## Search of crystals of three elements by Young's modulus

We look for a crystal with a Young's modulus of 216 GPa, allowing 10 GPa. There are 11 candidates, all crystals of three elements. The calculations use PET-OMat-S in UPET, one candidate at a time.

The mean nearest-neighbour distance of every candidate is known from earlier calculations. Here they are.

| candidate | structure | mean nearest-neighbour distance (Å) |
|---|---|---|
| EuMnSb2 | I4/mmm | 3.00 |
| Ta3Nb5N8 | P3m1 | 2.24 |
| BaZrGa6 | P4/mmm | 2.99 |
| Li8SeS3 | Pm-3m | 2.49 |
| CoPdAs | Pnma | 2.39 |
| CoCuSn2 | Pmn2_1 | 2.61 |
| BeGeAs2 | I-42d | 2.32 |
| TaMoC2 | P4/mmm | 2.21 |
| HfPbO3 | cubic perovskite | 2.25 |
| Zn2Ni3Pt | C2/m | 2.56 |
| Ta8Ni3Pt | P422 | 2.57 |

The rule for crystals of three elements is simple. A larger mean nearest-neighbour distance mostly comes with a lower Young's modulus. So mean nearest-neighbour distance guides the search.

Start with BeGeAs2. The result is 118 GPa. Below the target. The next candidate, TaMoC2, has a smaller mean nearest-neighbour distance of 2.21 Å. It gives 417 GPa. From the last two results, a straight line points to a mean nearest-neighbour distance near 2.28 Å. HfPbO3 is nearest among the rest, at 2.25 Å. It gives 223 GPa. So this is the crystal we wanted. It meets 216 GPa.